The biaxial strain in the (11-20) plane at which the volume per atom of LiTaO3 (R3c) reaches 10.9 Å³, within 0.1 Å³, is sought by calculations with PET-OMAD-S in UPET 0.3.1. Runs are possible only at the following settings: -2.4, -1.2, 0, +1.2 and +2.4 %.

The first run, at 0 %, gives 10.5 Å³. Because stretching a crystal usually gives it more volume, and the value so far is too low, the search was moved to +1.2 %. A value of 10.7 Å³ was found.

By linear estimate, the target should be reached at about +2.4 %. The next run is therefore made at +2.4 %, which gives 10.9 Å³. With this, 10.9 Å³ is reached within the tolerance, and no further setting is tried.